## Mean nearest-neighbour distance of Cs2InAuBr6 (Fm-3m) as a function of pressure, and where it meets the target

Using PBE in Quantum ESPRESSO 7.5, I looked for the pressure that brings the mean nearest-neighbour distance of Cs2InAuBr6 (Fm-3m) to 3.0184 Å, to within 0.0030 Å. I should say that runs are possible at 0, 0.5, 1 and 2 GPa and at nothing in between.

The first run, at 2 GPa, gave 2.9580 Å.

The value so far is too low. Since pressure usually brings the atoms closer together, the next setting belongs on the side that corrects this, so I tried 1 GPa, which gives 2.9870 Å.

Drawing a straight line through the last two results puts the target at roughly -0.08 GPa. The closest setting I could use was 0 GPa, and it gave 3.0199 Å.

With 3.0199 Å at 0 GPa, the target is met. In all, this took three runs.